Question: at which biaxial strain in the (001) plane does TaNb2VN4 (Pmm2) reach a maximum zone-centre phonon frequency without LO shift of 631 cm⁻¹, to within 2 cm⁻¹? The answer comes from r2SCAN calculations run in VASP. The available runs cover 0, +1, +2 and +3 %, and nothing in between or beyond.

We start at 0 %, which gives 660 cm⁻¹.

An extreme setting was tried first. The value there is too high. Only one direction is left open. Setting +1 % is run next. It yields 644 cm⁻¹.

Going by a straight line through the last two runs, the target should be at about +1.8 %. Running at the nearest setting, +2 %, gives 630 cm⁻¹.

That counts as a match for the target, and the search ends here after three runs.

Below is every run from this entry, sorted by when it was made.

```
strain (%)	max. phonon at Γ, no LO shift (cm⁻¹)
0	660
1	644
2	630
```